Problem: at which biaxial strain in the (001) plane does the effective hole mass of MgSn5O6 (P4mm) reach 1.443 mₑ, within 0.010 mₑ? Calculations with r2SCAN+D3(BJ) in GPAW answer this. The set of settings for which results can be obtained is limited to -0.8, 0, +0.8 and +1.6 %.

First run: 0 %, result 1.245 mₑ.

Too low, direction unknown. Second run at +1.6 %: 1.449 mₑ. This meets the target 1.443 mₑ within the tolerance. The search ends, having taken two runs.